## Adjusting share of Te replaced by S to set the mean nearest-neighbour distance of WMoTe4 (single layer)

Calculations with PBEsol in VASP were used to find the share of Te replaced by S at which the mean nearest-neighbour distance of WMoTe4 (single layer) came to 2.7209 Å, to within 0.0200 Å. Runs were available for 0, 25, 50, 75 and 100 %, and only for these.

The run at 25 % came first and yielded 2.5742 Å. Since the result was too low and a single run gave no direction, a second run followed at 0 %. The result was 2.7258 Å. This lay close enough to 2.7209 Å, and the search was ended after two runs. By interpolating between the runs, the setting for exactly 2.7209 Å was estimated at about 0.8 %.